Which of these 11 crystals of two elements reaches a minimum direct gap of 6.5 eV, within 0.2 eV? Candidates are calculated singly with LDA in Quantum ESPRESSO. All crystal structures had first been relaxed with HSE06+D3. The candidates, with their known mean atomic mass:

| candidate | structure | mean atomic mass (u) |
|---|---|---|
| CS2 | Pbcn | 25.38 |
| InSe | R3m | 96.90 |
| ZrS3 | P2_1/m | 46.85 |
| MoS2 | R3m | 53.36 |
| SnO | Cmce | 67.35 |
| HfSe2 | CdI2 type | 112.14 |
| SnS2 | P6_3mc | 60.94 |
| Te2C | Pnma | 89.07 |
| CF4 | C2/c | 17.60 |
| SO2 | Aea2 | 21.35 |
| Se2C | Pnma | 56.65 |

Earlier results for crystals of two elements show that a higher mean atomic mass mostly goes with a smaller minimum direct gap. This guides the choice.

Candidate 1 is InSe, which gives 0.2 eV. The result is below the target, so we move to a lower mean atomic mass and take CF4, at 17.60 u. Result: 9.1 eV. By a straight line through the last two points, the target needs a mean atomic mass near 40.77 u. ZrS3, with 46.85 u, is closest among the rest and yields 1.0 eV. A straight line through the last two results puts the target at a mean atomic mass of about 26.99 u. Of the crystals left, CS2 comes nearest (25.38 u), and it gives 3.0 eV. To bring the value up, we choose a lower mean atomic mass. SO2 has 21.35 u and gives 3.5 eV. After five runs, the search for 6.5 eV stops without a match. The results and the search rule require a mean atomic mass between 17.60 u and 21.35 u, and none of the remaining candidates lies in that interval. The nearest value found was 9.1 eV, for CF4.